The in-plane stress of Zn2Si (antifluorite) as a function of biaxial strain in the (001) plane

The question taken up next concerns Zn2Si (antifluorite): which biaxial strain in the (001) plane gives it an in-plane stress of 1.6 GPa, to within 0.2 GPa? It is settled by calculations with PET-MAD-S 1.6 in UPET. Calculations are available at -2, -1, +1 and +2 % and at no other settings.

The first run, at -1 %, gives -0.8 GPa. The value so far is too low. Since more stretching needs more tensile stress, the next setting is +2 %, which gives 1.7 GPa. Since this falls within the tolerance, the search is complete.